Question: at which share of Al replaced by Ga does the mean nearest-neighbour distance of Al2O3 (R-3c) reach 1.8770 Å, within 0.0040 Å? Answered by calculations with HSE06 in VASP. Runs can be made only at 0, 25, 50, 75 and 100 %.

First run, at 0 %: 1.8543 Å.

The starting setting was at one end of the range, and it fell short. Hence only settings on the opposite side are left, and 25 % is tried next, giving 1.8659 Å.

The last two runs, joined by a straight line, put the target near 49 %. Run at 50 %, the closest available: 1.8782 Å.

The result lies within the tolerance around the target 1.8770 Å. The search stops after three runs.